### Finding the share of Al replaced by Y at which Al2O3 (R-3c) reaches a target band gap

The aim is to find the share of Al replaced by Y at which Al2O3 (R-3c) has a band gap of 5.45 eV, within 0.08 eV. Each run is an r2SCAN+D3(BJ)-ATM calculation in the unnamed code. Calculations are limited to 0, 25, 50, 75 and 100 %.

At 50 %, the result is 5.68 eV. The value is too high, and a single point gives no direction. A second run at 25 % gives 5.92 eV. A straight line through the last two runs reaches the target at about 74 %. The nearest available setting is 75 %, which gives 5.26 eV. The target, 5.45 eV, lies between the results for 50 % and 75 %, which are adjacent settings. Both miss the tolerance. Closest: 75 % (5.26 eV). A straight line between the two points gives about 64 %.